# Searching crystals that contain gallium for a chosen band gap

The question here is which of 11 crystals that contain gallium has a band gap of 6.853 eV, within 0.200 eV. The band gap is calculated one candidate at a time with DD-RSH-CAM in the unnamed plane-wave code. A separate method, HSE06, was used to relax the crystal structures before these calculations were made.

The table below lists the known mean atomic mass for each of the candidates.

```
candidate     structure  mean atomic mass (u)
Ga4Cu2P2Se3S         C2                    61
ZnGa2CdCu2S6         P1                    53
LaGaO3             R-3c                    51
GaInCu2S4           I-4                    55
Ga2CuPSeS        C222_1                    57
YGaO3              R-3c                    41
ZnAlGaSiAs4         I-4                    61
Ga4Cu2P2SeS3         C2                    54
LaYGa2O6            R32                    46
Ga2CuPSe2         I-4m2                    65
Ga2CuPS2          I-4m2                    50
```

Earlier results for crystals that contain gallium show that those with a higher mean atomic mass mostly have a lower value of the band gap. This was used to guide the choice of candidates. The search starts with ZnGa2CdCu2S6, which gives 2.242 eV. This is too low, so the next candidate has a lower mean atomic mass: YGaO3, with 41 u. It gives 7.245 eV. This is too high, so the next candidate has a higher mean atomic mass: LaYGa2O6, with 46 u. It gives 6.979 eV. This is within the tolerance of the target, so this crystal is the one that was looked for.